Matching a target effective electron mass within crystals that contain aluminium

The study searches 12 crystals that contain aluminium for one with an effective electron mass of 0.694 mₑ, within 0.010 mₑ. We compute the effective electron mass for one candidate after another, using PBEsol in VASP. Previous calculations supply the band gap for each candidate, listed here.

```
candidate              band gap (eV)
Sc2Al3GaIn2N8 (C2/m)             2.0
Al8Ga2SbAs5P4 (C2)               1.1
AlGa9In2N12 (P31m)               1.5
YAlGa2N4 (C2/m)                  1.5
AlIn3Hg2Te8 (C2)                 0.6
HfAlAu (half-Heusler)            0.7
AlHO2 (Pnma)                     5.9
AlIn3AsP3 (P3m1)                 0.6
AlGaB2O6 (R32)                   4.6
Al5GaSb6 (Cm)                    0.8
Sc6AlGaN8 (C2)                   0.4
AlInAs2 (Cm)                     0.6
```

The search draws on earlier results for crystals that contain aluminium, in which the effective electron mass is mostly larger where the band gap is larger.

Al5GaSb6 comes first and gives 0.102 mₑ.

The value falls short, so we move to AlGaB2O6, with a larger band gap of 4.6 eV. It returns 0.694 mₑ.

The search therefore ends with this crystal after two runs.